Target: a band gap of 2.746 eV for Al6GaN7 (R3m), to within 0.010 eV, by varying the pressure. Calculations were done with PBE+D3 in CP2K. Only 0, 5, 10 and 20 GPa can be used as settings for the runs.

We started at 10 GPa, which gives 2.770 eV. The value lies above the target, so a second point at 20 GPa was calculated to fix the direction. It gives 2.714 eV. 2.746 eV falls between the results for 10 GPa and 20 GPa, two adjacent settings, but neither result is within the tolerance, so no setting qualifies. The best is 10 GPa, with 2.770 eV. A straight line between them meets the target at roughly 14.3 GPa.